## A crystal with a wanted lattice parameter a among crystals of space group P4_2nm that contain fluorine

Suppose a lattice parameter a of 5.270 Å is required, within 0.020 Å. Which of 11 crystals of space group P4_2nm that contain fluorine provides it? We calculate candidates one at a time, using VASP 6.6.1 with PBE+U.

The table gives the known mean atomic mass of the candidates.

| candidate | mean atomic mass (u) |
|---|---|
| FeCoAgF6 | 37 |
| ZnFeCuF6 | 33 |
| MnNiCuF6 | 32 |
| NaVZnF6 | 28 |
| NaCrCoF6 | 28 |
| TlCoRhF6 | 53 |
| LiCoPdF6 | 32 |
| NaVPtF6 | 43 |
| LiVNiF6 | 26 |
| VTlCdF6 | 54 |
| GaTlFeF6 | 49 |

Earlier results for crystals of space group P4_2nm that contain fluorine show that those with a higher mean atomic mass mostly have a larger lattice parameter a. This guides the choice of the next candidate. A first calculation on LiCoPdF6 returns 4.705 Å. Too low, then. Next is TlCoRhF6, whose mean atomic mass of 53 u is higher, and it yields 5.264 Å. With this crystal the search ends after two runs.